**Tuning the band gap of Al2CS (R3m) by thickness of a film with (11-20) faces**

At which thickness of a film with (11-20) faces does the band gap of Al2CS (R3m) reach 1.66 eV, within 0.04 eV? HSEsol calculations in VASP answer this. Structures used here come from an earlier relaxation with PBE. The answer is limited to the computed settings, which are 3.5, 6.9, 10.4 and 13.8 Å.

Starting at 6.9 Å, the run gives 1.88 eV. Too high so far. A second run at 13.8 Å fixes the direction and gives 1.58 eV. Runs at 6.9 Å and 13.8 Å bracket the target. A run at 10.4 Å gives 1.67 eV. The result meets the target of 1.66 eV within the tolerance. The search is complete.